We look for the strain along [010] under uniaxial stress that gives Y3TaO7 (C222_1) a band gap of 3.535 eV, to within 0.005 eV. Each run is a PBEsol calculation in GPAW 26.7.0. Each run must use one of the listed settings. These are -2, -1, 0, +1 and +2 %.

The search begins at 0 %, with a result of 3.488 eV. The result is too low. One run says nothing about direction. So +1 % is tried. The result is 3.463 eV. A straight line through the last two runs reaches the target near -1.9 %. The closest available setting is -2 %. It gives 3.534 eV. This is within the tolerance. The search ends.